## SiO2 (rutile): matching a target isotopically pure lattice thermal conductivity at 300 K through the pressure

In this example we wanted to know at which pressure the isotopically pure lattice thermal conductivity at 300 K of SiO2 (rutile) reached 89.4 W/(m K), within 1.0 W/(m K). We answered this with PET-MAD-S 1.6 calculations in UPET. We could only run calculations at 0, 2.5, 5 and 7.5 GPa, so we limited the search to these settings.

Our first run was at 7.5 GPa. It gave 96.1 W/(m K). We had started at one end of the range, and the result there was already too high. Because no setting lay further out on that side, the search could only continue in the other direction. The next run used 2.5 GPa and returned 82.4 W/(m K). A linear estimate from the last two runs put the target near 5.1 GPa. We used 5 GPa, the closest setting we could take, and obtained 89.2 W/(m K). That was close enough, and the search ended here.